The objective was a volume per atom of 22.39 Å³ (tolerance 0.02 Å³) for In3CuAg2Sn2 (Pm), adjusted through the biaxial strain in the (100) plane. Runs were done in VASP 6.6.1 with r2SCAN. No runs could be made outside the settings -1.5, 0, +1.5 and +3 %.

The search started at 0 %, which gave 22.26 Å³. Because stretching a crystal usually gives it more volume, and because the value so far was too low, the search continued with +1.5 %. This run gave 22.39 Å³. This satisfied the target value, 22.39 Å³, within the tolerance. The search was stopped after two runs.